At which biaxial strain in the (0001) plane does the volume per atom of K2BrCl (R-3m) reach 32.53 Å³ within 0.03 Å³? Determined by calculations with r2SCAN+D3(BJ) in VASP 6.6.1. Of all settings, only -0.5, 0, +0.5 and +1 % can be used for runs.

Starting at 0 %, the result is 32.62 Å³.

As stretching a crystal usually gives it more volume, a value that is too high points to -0.5 %. That run gives 32.48 Å³.

Search ended without a match. Results for the adjacent settings -0.5 % and 0 % enclose 32.53 Å³ but are outside tolerance. -0.5 % comes closest with 32.48 Å³, and a straight line between the two crosses the target near -0.32 %.